The task: find which of 11 crystals that contain zirconium reaches an electronic permittivity of 4.4, within 0.1, calculating one candidate at a time with PBEsol in VASP. Earlier calculations give the band gap of each candidate:

\begin{tabular}{lrr}
\hline
candidate & structure & band gap (eV) \\
\hline
Sr2ZrSnO6 & I4/m & 4.1 \\
ZrSO & P2\_13 & 2.4 \\
BaZr2PbO6 & Pmm2 & 3.3 \\
ZrHf2TiO8 & P1 & 2.9 \\
BaSrZr2O6 & Fm-3m & 3.2 \\
BaSr2ZrTi2O9 & P-3m1 & 2.2 \\
ZrHfO4 & Pmmn & 4.2 \\
Ba2ZrGeO6 & Fm-3m & 3.9 \\
Zr2TiPb3O9 & P3m1 & 2.8 \\
ZrSi3Ge2N8 & C2 & 1.8 \\
ZrTiGe2O8 & C222 & 2.8 \\
\hline
\end{tabular}

Earlier results for crystals that contain zirconium show that those with a larger band gap mostly have lower values of electronic permittivity. This guides the choice.

The first candidate is BaZr2PbO6, with an electronic permittivity of 5.5. This is more than the target, which points toward a larger band gap. Sr2ZrSnO6, with 4.1 eV, gives 4.4. That meets the target of 4.4, and the search stops after two runs.